# Search for the pressure that yields a specified lattice parameter c in Nb4VC5 (R-3m)

The aim is to identify the pressure for which the lattice parameter c of Nb4VC5 (R-3m) equals 37.762 Å to within 0.010 Å. This is addressed by calculations with VASP 6.6.1 at the PBEsol level. Runs are possible at 0, 2, 4 and 6 GPa only, and no other settings were considered.

The first calculation, at 0 GPa, gives 37.848 Å. Because pressure usually shortens the lattice parameters, and the current value is too high, the search was moved to 2 GPa. There, 37.769 Å was obtained. This is within the tolerance of the target, 37.762 Å, and the search was ended after two runs.